Dependence of the density of ZrTi3O8 (Cm) on biaxial strain in the (100) plane

The biaxial strain in the (100) plane at which the density of ZrTi3O8 (Cm) reaches 3.93 g/cm³, within 0.01 g/cm³, is sought by calculations with r2SCAN+D3(BJ)-ATM in the unnamed code. Calculations can be carried out at 0, +0.8, +1.6 and +2.4 % and at no other settings.

The initial calculation is performed at 0 % and yields 4.00 g/cm³. The value obtained so far is too high. Since stretching a crystal usually lowers its density, +0.8 % was run next, and 3.96 g/cm³ was obtained. A straight line through the last two runs reaches the target at about +1.40 %. The nearest available setting, +1.6 %, gives 3.93 g/cm³. With this, 3.93 g/cm³ is reached within the tolerance, and no further setting is tried.